For B2SbP (P3m1), we look for the share of P replaced by As at which the volume per atom equals 16.150 Å³ within a tolerance of 0.060 Å³. The answer is found by running PBE calculations in VASP 6.6.1 at several settings. Because runs are possible only at 0, 33.3, 66.7 and 100 %, any setting outside this list lies beyond what the data set can address.

Starting at 0 %, the value obtained is 14.972 Å³. The search began at one end of the settings, where the result turned out too low. Only one direction was left open after that, and the following run, at 66.7 %, gave 15.750 Å³. The last step went in the right direction but not far enough, so the next run is made further on, at 100 %, and gives 16.170 Å³. This is within the tolerance of the target, so the search ended here after three runs.